The goal here is to find, among 11 crystals of space group Pm-3n, one with a density of 16.27 g/cm³, within 0.40 g/cm³. Candidates were calculated one after another with PBE in VASP 6.6.1. The mean atomic mass of every candidate is already known and is listed below.

```
candidate,mean atomic mass (u)
Ta,180.95
CdSe,95.69
P3C,26.23
GaAs,72.32
Cu,63.55
GaP,50.35
GaN,41.87
Ru3B,78.50
Hf,178.49
Ru,101.07
PtGe3,103.24
```

Within crystals of space group Pm-3n, the mean atomic mass and the density have mostly risen together in earlier results: a higher mean atomic mass, a higher density. That helps decide where to look.

A first calculation for P3C yields a density of 3.39 g/cm³. Too low, so we looked for a higher mean atomic mass. The choice is Hf, whose mean atomic mass is 178.49 u, and the result is 13.17 g/cm³. Since the value is too low, the next candidate should have a higher mean atomic mass. That is Ta, at 180.95 u, and it yields 16.03 g/cm³. That matches the target of 16.27 g/cm³, and the search ends with this crystal.